# Share of Sr replaced by Ba needed for a given density in Sr5Al9 (R-3m)

For Sr5Al9 (R-3m), the share of Sr replaced by Ba is sought at which the density comes to 3.62 g/cm³ (within 0.04 g/cm³). The runs use PET-MAD-S 1.6 in UPET. Runs are possible only at the following settings: 0, 20, 60, 80 and 100 %.

First run: 20 %, giving 3.37 g/cm³. Too low. With one run the direction is unknown, so a second run is made at 80 %. It gives 3.82 g/cm³. Drawing a straight line through the last two results puts the target near 53 %. The run at 60 %, the nearest setting, gives 3.65 g/cm³. This lies within the tolerance of the target, so no further run is needed. Total: three runs.